Which biaxial strain in the (001) plane gives Ni2Cu5 (C2/m) a volume per atom of 11.12 Å³, within 0.02 Å³? Each run is a PET-OMat-S calculation in UPET. Calculations can be done at -3, -2, -1 and 0 % only.

Run 1 at -1 % yields 11.32 Å³.

Current value: too high. It is known that stretching a crystal usually gives it more volume. This points to -3 % as the next setting, and it gives 11.12 Å³.

This meets the target within the tolerance, and no further runs are needed.